The task is to find, among 9 crystals of two elements, one with a bulk modulus of 19.5 GPa ± 4.0 GPa. Candidates are calculated one by one with PET-OMat-S+D3(BJ) in UPET.

The table below gives the volume per atom of each candidate, taken from earlier calculations.

| candidate | structure | volume per atom (Å³) |
|---|---|---|
| P2Se3 | R-3m | 20.492 |
| SnC | zinc blende | 16.033 |
| InTe | R3m | 35.228 |
| BaCl2 | P-62m | 29.268 |
| NbF5 | I4/m | 14.889 |
| InSb | zinc blende | 35.193 |
| MgCl2 | P-4m2 | 25.982 |
| BP | R-3m | 11.459 |
| GaF3 | R-3c | 11.927 |

Earlier results on crystals of two elements give a trend. Where the volume per atom is larger, the bulk modulus is mostly lower. The choice of candidate follows it. First comes P2Se3, with a bulk modulus of 36.7 GPa. The value is too high. So the next pick is MgCl2, whose volume per atom is larger, at 25.982 Å³. It gives 17.4 GPa. Its value meets the target of 19.5 GPa. This is the crystal that was looked for.